Candidates are calculated one after another until one has a volume per atom of 26.81 Å³, within 1.00 Å³. The pool holds 11 crystals that contain barium. The method is PET-OMat-S in UPET.

The mean atomic mass of each candidate is already known. The table lists it.

```
candidate    structure  mean atomic mass (u)
BaSrZr2Te6       P-6m2                117.30
Ba2YCu3O8       P4/mmm                 48.73
BaCaSn2O6       P4/mmm                 51.08
Ba2Mn2BiSb3       I4mm                119.85
Ba2CuMoSe6        I4/m                 90.80
K3BaSe2Cl       P4/mmm                 64.00
BaTiAg2S4         I222                 66.15
BaHfTi2O6           R3                 50.75
Ba2NiMoO6        Fm-3m                 52.53
BaSb2             Cmmm                126.95
Ba2TaAlO6       P4/mmm                 57.86
```

For crystals that contain barium, the mean atomic mass and the volume per atom tend to rise together. A higher mean atomic mass usually means a larger volume per atom. The search uses this pattern.

The calculation for Ba2Mn2BiSb3 comes first. Its volume per atom is 31.39 Å³.

The target is lower. Hence Ba2CuMoSe6 is tried, whose mean atomic mass is lower at 90.80 u. Its value is 26.67 Å³.

This is the crystal sought. The search stops after two runs.